# Searching sheets that contain hydrogen for a wanted ionisation energy

Goal: an ionisation energy of 5.949 eV, within 0.100 eV. Candidates: 11 sheets that contain hydrogen. Method: HSE06@PBE in GPAW, one candidate per run. These calculations start from structures relaxed with PBE+D3(BJ).

We already know the band gap of every candidate from earlier calculations. Here they are.

```
candidate          form  band gap (eV)
CaHBr          3 layers           5.48
MgZnH4O4       2 layers           4.44
MgH2O2         2 layers           5.03
SrH4O3         2 layers           5.82
H3OF           2 layers           9.12
ZrP2H2O6   single layer           6.42
Mg4H2O5        2 layers           4.17
CaH2O2         4 layers           5.33
HC             2 layers           4.42
AlHO2          3 layers           6.08
CaCdH4O4       3 layers           4.33
```

In sheets that contain hydrogen, band gap and ionisation energy mostly rise together: a larger band gap goes with a higher ionisation energy. Earlier results show this, and we use it here. First candidate: Mg4H2O5. Result: 4.983 eV. This is too low. So the next crystal should have a larger band gap. We take MgH2O2, with band gap 5.03 eV. It gives 5.898 eV. This crystal meets the target of 5.949 eV. The search ends after two runs.